## Pressure as a route to a target density in BaZr2SnO6 (P4/mmm)

At which pressure does the density of BaZr2SnO6 (P4/mmm) reach 6.307 g/cm³, within 0.010 g/cm³? Calculations with PBEsol in VASP answer this. Runs can only be done at 0, 2, 4 and 8 GPa.

Starting at 8 GPa, the calculation gives 6.434 g/cm³. The current result is too high, and pressure raises the density. The search therefore continues with 4 GPa, which gives 6.301 g/cm³.

That meets the target within the tolerance, so the search finishes with two runs. An interpolation between the runs puts exactly 6.307 g/cm³ at about 4.18 GPa.